Task: find the pressure at which the mean nearest-neighbour distance of Ta2O5 (I4/mmm) reaches 1.906 Å, within 0.002 Å. Calculations use PBE in ABINIT 10.8.3. The run grid is fixed at 0, 2.5, 5 and 10 GPa. Points between these settings cannot be run.

Start at 0 GPa. Result: 1.916 Å. The value so far is too high. Since pressure usually brings the atoms closer together, the next setting is 5 GPa. It gives 1.895 Å.

A straight line through the last two runs reaches the target at about 2.4 GPa. The nearest available setting is 2.5 GPa. It gives 1.905 Å. The result is close enough to 1.906 Å. The search ends here, after three runs.